Target: a volume per atom of 25.22 Å³ for WMoTe4 (P-3m1), within 0.04 Å³. Setting: strain along [0001] under uniaxial stress. Method: rev-vdW-DF2 in VASP 6.6.1. Runs can be done only at -2, -1, 0, +1 and +2 %, and at no other settings.

We start at 0 %, which gives 25.41 Å³.

So far the result is too high, and stretching a crystal usually gives it more volume. That points to −2 %, and the run there gives 24.99 Å³.

A linear estimate from the last two runs points to about −0.9 %. The closest setting we can use is −1 %, and it gives 25.20 Å³.

This is close enough to 25.22 Å³, and the search ends.